The aim of this search is to identify, among 10 crystals of space group P3m1, one whose formation energy equals -0.57 eV/atom to within 0.02 eV/atom. Each candidate was calculated individually with SIESTA 5.4.2 at the PBEsol+D3(BJ) level.

For reference, the values of volume per atom obtained in earlier calculations are summarised below for all candidates.

```
candidate	volume per atom (Å³)
GaInN2	13.371
AlIn2Sb3	32.135
Mg2ZnCdO4	12.759
In4Se3S	27.077
Zn2PBr	22.466
Cd2HgS3	24.487
BiSbSe2	26.970
GaInSb2	31.004
ZnCdAsI	27.735
Zn3Hg3Te5S	29.257
```

For crystals of space group P3m1, earlier calculations indicate that the formation energy is mostly higher where the volume per atom is larger. This relation informed the order in which candidates were examined.

1. For ZnCdAsI, taken first, the result is -0.23 eV/atom.
2. Being above the target, this result points to a smaller volume per atom. Cd2HgS3, with 24.487 Å³, was therefore calculated next and gives -0.57 eV/atom.

The search thus ends with this crystal, whose value agrees with the target of -0.57 eV/atom within the tolerance.